Among 16 crystals of space group P3m1 that contain sulfur, a band gap of 2.57 eV (tolerance 0.10 eV) is sought. Each candidate is calculated in turn with LAK using VASP 6.6.1. All calculations start from structures previously relaxed with r2SCAN. The table below lists the mean atomic mass already known for each candidate.

```
candidate   mean atomic mass (u)
Hg6SeS5                    120.2
Hg3Se2S                    132.0
Zn2Cd4Se5S                  83.9
MgHg2S3                     86.9
ZnHgSeS                     94.3
Cd3Se2S                     87.9
Cd6SeS5                     76.1
ZnCd5Se3S3                  80.0
Mg3Zn3SeS5                  42.4
CdHgSeS                    106.0
Zn2SeS                      60.4
Zn2BeS3                     39.3
Hg4Te2SeS                  146.1
Zn2CdHg3S6                  86.4
CdS                         72.2
CuInS2                      60.6
```

Among crystals of space group P3m1 that contain sulfur, a higher mean atomic mass mostly goes with a smaller band gap, according to earlier results. The search uses this.

First calculated: Zn2Cd4Se5S, at 1.52 eV. Too low. The next choice is CuInS2, whose mean atomic mass is lower at 60.6 u. It yields 0.00 eV. The result for CuInS2 lies further from the target, although the mean atomic mass suggested otherwise. The search continues with this in mind. Since the value is below the target, a candidate with a lower mean atomic mass follows: Zn2BeS3, at 39.3 u. Result: 3.79 eV. A linear estimate from the last two results gives a mean atomic mass of about 46.2 u. The closest remaining candidate is Mg3Zn3SeS5 (42.4 u), which yields 2.81 eV. The value is above the target, so Zn2SeS comes next. Its mean atomic mass, 60.4 u, is higher, and its result is 2.51 eV. The target value 2.57 eV is met by this crystal, and the search stops.